We want to find the strain along [100] under uniaxial stress that brings the density of AlGaB2N4 (Amm2) to 4.36 g/cm³, give or take 0.01 g/cm³, using r2SCAN in VASP. Runs can be done at -1, 0, +1 and +2 %, but not at any setting in between or beyond.

Our starting point is -1 %, which gives 4.42 g/cm³. Physics helps here: stretching a crystal usually lowers its density. As the current value is too high, we move to 0 %. The result is 4.39 g/cm³.

From a straight line through the two latest results, the target should be reached at about +1.0 %. Running at +1 %, the nearest option, gives 4.36 g/cm³. That is close enough to the target of 4.36 g/cm³, so the search ends after three runs.